Finding a wanted longitudinal speed of sound among crystals of two elements

We search 8 crystals of two elements for one with a longitudinal speed of sound of 6.61 km/s, within 0.10 km/s. Each candidate is calculated in turn with PBEsol in VASP.

The mean atomic mass is already known for every candidate and is listed below.

```
candidate            mean atomic mass (u)
CaMn (CsCl type)                     47.5
Y2O3 (R-3c)                          45.2
PtIr (P4/mmm)                       193.7
AgPt (NiAs type)                    151.5
NaCu2 (cubic Laves)                  50.0
SrAl4 (I4/mmm)                       39.1
NbSi2 (P6_222)                       49.7
PtBi (CsCl type)                    202.0
```

For crystals of two elements, earlier results suggest that as the mean atomic mass rises, the longitudinal speed of sound tends to fall. That helps in choosing which candidate to try.

Our first choice is NaCu2, with a result of 4.65 km/s. The result is below the target. Next is Y2O3, with a lower mean atomic mass of 45.2 u, which gives 6.66 km/s. This is the crystal we were after, which ends the search after two runs.